# Determination of the pressure that gives VCuBr2F (P2/m) a specified volume per atom

The aim is to determine at which pressure the volume per atom of VCuBr2F (P2/m) reaches 18.0 Å³, within 0.2 Å³. This is addressed with calculations at the PET-OMat-S level in UPET 0.3.1. Calculations are available only at 0, 2.5, 5 and 10 GPa.

Initially, a run is made at 0 GPa. It returns 21.5 Å³. So far the result is too high. It is known that pressure lowers the volume per atom. The search therefore moves to 2.5 GPa, and the result there is 20.3 Å³.

The last two results, joined by a straight line, point to about 7.3 GPa. The nearest available setting is used, at 5 GPa, and gives 19.4 Å³. A linear estimate from the last two runs places the target at about 8.9 GPa. The run is made at 10 GPa, the nearest available setting, and gives 18.1 Å³. The result meets the target of 18.0 Å³ within the tolerance, so the search stops after four runs.